We look for the biaxial strain in the (001) plane that gives ZrCS (C2/m) a density of 4.942 g/cm³, within 0.010 g/cm³, using PET-OMat-S calculations in UPET. Keep in mind that calculations are possible at -2, -1, 0, +1 and +2 % only.

The first run, at -2 %, gives 5.107 g/cm³. So far the result is too high, and it is known that stretching a crystal usually lowers its density. The search therefore continues with -1 % and obtains 5.041 g/cm³. Continuing in the same direction, a run at 0 % yields 4.977 g/cm³. A straight line through the last two runs reaches the target at about +0.5 %. The nearest available setting is +1 %, which gives 4.912 g/cm³. Since 4.942 g/cm³ lies between the results for the adjacent settings 0 % and +1 %, and neither is within the tolerance, no available setting fits. The best we can report is +1 %, giving 4.912 g/cm³. Linear interpolation between the two suggests about +0.5 %.

To summarise, the next table shows all of these runs in the order they were performed.

```json
[
  {"strain (%)": -2, "density (g/cm³)": 5.107},
  {"strain (%)": -1, "density (g/cm³)": 5.041},
  {"strain (%)": 0, "density (g/cm³)": 4.977},
  {"strain (%)": 1, "density (g/cm³)": 4.912}
]
```